**Determination of the strain along [100] under uniaxial stress that sets the volume per atom of Ni3PdSi2Ge2 (Pm)**

Calculations with PBE in CP2K determine which strain along [100] under uniaxial stress brings the volume per atom of Ni3PdSi2Ge2 (Pm) to 13.798 Å³, within 0.006 Å³. The settings at which a run can be performed are -3, -2, -1 and 0 %, and no intermediate values are available.

At 0 %, the first calculation yields 13.874 Å³.

The current value is too high. Since stretching a crystal usually gives it more volume, the next run moves to -2 %, which gives 13.794 Å³. This meets the target of 13.798 Å³ within the tolerance, and the search is complete after two runs.